I wanted the biaxial strain in the (001) plane at which YIr2 (cubic Laves) has a volume per atom of 17.282 Å³, to within 0.010 Å³. To find it, I ran PBEsol in the unnamed plane-wave code. I have -1.5, -1, -0.5 and 0 % to choose from when setting up runs, and nothing in between.

I began with 0 % and got 17.532 Å³. The result so far is too high. Since stretching a crystal usually gives it more volume, I moved to −1 %, which gives 17.367 Å³. A straight line through the last two runs reaches the target at about −1.52 %. The nearest setting available is −1.5 %, which gives 17.286 Å³. That is close enough to 17.282 Å³, so I ended the search here.